The biaxial strain in the (0001) plane is sought at which the elastic constant C13 of InN (wurtzite) reaches 75.1 GPa, within 0.9 GPa. This is answered by calculations with PBEsol in Quantum ESPRESSO 7.5. The runs are limited to 0, +1.5, +3 and +4.5 %.

A first run at +4.5 % gives 70.8 GPa.

Too low a value was returned by the first run. That run had been made at an extreme setting. For this reason the remaining candidates all lie on one side, and +1.5 % is taken next. The result is 81.7 GPa.

A straight line through the last two runs reaches the target at about +3.3 %. The nearest available setting is +3 %. It gives 75.3 GPa.

The target of 75.1 GPa is met at +3 %, with 75.3 GPa. All together, three runs were needed.